Target: a Debye temperature of 283 K, within 7 K. Candidates: 8 crystals that contain cadmium. Each is calculated with PBEsol in VASP, one at a time. The candidates and their known mean atomic mass are listed here.

```
candidate,structure,mean atomic mass (u)
CdHg5Te6,P31m,156.75
Be3Cd3SeS5,P3m1,50.29
In2CdSnAsP3,Cm,78.58
ZnCd3O4,Pm-3m,58.33
ZnCd2Te3,Imm2,112.17
CdHgTeSe,R3m,129.89
TlCd,P4/mmm,158.39
Zn3CdSeS3,R3m,60.46
```

Earlier data on crystals that contain cadmium show a trend. A higher mean atomic mass mostly comes with a lower Debye temperature. First candidate: CdHg5Te6. Result: 138 K. This is too low. A crystal with a lower mean atomic mass is next: In2CdSnAsP3, with 78.58 u. It gives 273 K. From a straight line through the last two points, the target lies near a mean atomic mass of 72.79 u. We take Zn3CdSeS3, at 60.46 u, and get 288 K. This crystal is the one that was looked for.